We look for the biaxial strain in its plane that brings the minimum direct gap of Sn4TeSe3 (single layer) to 1.99 eV, within 0.01 eV, calculating each setting with GLLB-SC in GPAW 26.7.0. The crystal structures had been relaxed with HSE06 before these calculations. Only the settings 0, +0.75, +1.5 and +2.25 % are available, so the search is limited to these values.

Run one is at 0 %. It gives 1.81 eV.

The value from the first run, made at the extreme setting, is too low. With only one direction left, we take +0.75 % next. The result is 1.92 eV.

The linear estimate from the last two runs puts the target near +1.23 %. We run at +1.5 %, the closest setting available, and get 2.00 eV.

This is within the tolerance, so the search ends here.